The ionisation energy is to be 5.46 eV, within 0.03 eV, for one of 10 films that contain arsenic. Candidates are calculated singly with LDA, using GPAW. The geometries used here come from relaxations with PBEsol.

Earlier calculations give the band gap of each candidate, listed below.

| candidate | crystal structure | film | band gap (eV) |
|---|---|---|---|
| AlGaInAs3(10-10) | – | 7 Å, As at the surface | 0.9 |
| AlIn4As2P3(010) | Cm | 4.2 Å | 1.7 |
| Al2Ga2In2As3P3(10-10) | – | 7 Å, P at the surface | 1.2 |
| Al3AsP2(11-20) | P3m1 | 5.9 Å | 0.3 |
| Al4As3N(10-10) | – | 14 Å, N at the surface | 0.8 |
| AlGa2As2N(100) | I-4m2 | 3.7 Å | 0.4 |
| Al5As2P3(010) | Imm2 | 9.8 Å | 0.9 |
| In2SbAs(11-20) | R3m | 8.9 Å | 0.7 |
| Hg2AsI(11-20) | R3m | 4.5 Å | 2.0 |
| CaLiGaAs2(11-20) | P3m1 | 8.3 Å | 0.5 |

Among films that contain arsenic, a larger band gap has mostly gone with a higher ionisation energy in earlier results, and we use this to choose.

We begin with Hg2AsI(11-20), which gives 5.74 eV. Too high. We therefore take AlIn4As2P3(010), whose band gap is smaller (1.7 eV), and obtain 5.48 eV. This crystal therefore meets the requirement, which ends the search.